The aim was to find the biaxial strain in its plane at which the film height of GeSb2Te4 (single layer) reached 10.87 Å, within 0.03 Å. Each run was a CHGNet 0.3.0 calculation in the chgnet package. No runs were possible at settings other than 0, +1, +2 and +3 %.

The first run, at 0 %, gave 11.06 Å. The value from the first run, made at the edge of the available settings, was too high. This left settings on one side only. +1 % came next and gave 10.87 Å. This met the target within the tolerance. In all, two runs were made.